The aim here is to find the strain along [100] under uniaxial stress at which ScPO4 (I4_1/amd) has a volume per atom of 10.57 Å³, to within 0.01 Å³, using PBEsol in VASP. The choice is restricted to the settings 0, +0.8, +1.6 and +2.4 %, since runs are possible at these values only.

Our first run is at +2.4 % and gives 10.63 Å³. So far the value is too high. Since stretching a crystal usually gives it more volume, the next run moves to the side that this points to, with +0.8 %, and gives 10.51 Å³. From a linear estimate based on the last two runs, the target lies at about +1.60 %. Running at +1.6 %, the nearest available setting, yields 10.57 Å³. Since this lies within the tolerance, no further runs are needed.